# Finding the biaxial strain in the (001) plane that gives Ba2ZrRuO6 (Fm-3m) a target density

For Ba2ZrRuO6 (Fm-3m), I want the biaxial strain in the (001) plane that puts the density at 6.91 g/cm³, within 0.01 g/cm³. The runs use PBE in VASP. Only the settings -3, -2, -1 and 0 % can be calculated here.

The run at 0 % comes first and gives 6.63 g/cm³. Because stretching a crystal usually lowers its density and the current value is too low, the next setting to try is -1 %. It gives 6.72 g/cm³. A linear estimate from the last two runs puts the target near -3.1 %, so I run at -3 %, the closest available setting. It gives 6.91 g/cm³. With this, the search is done. The result is within the tolerance, and it took three runs.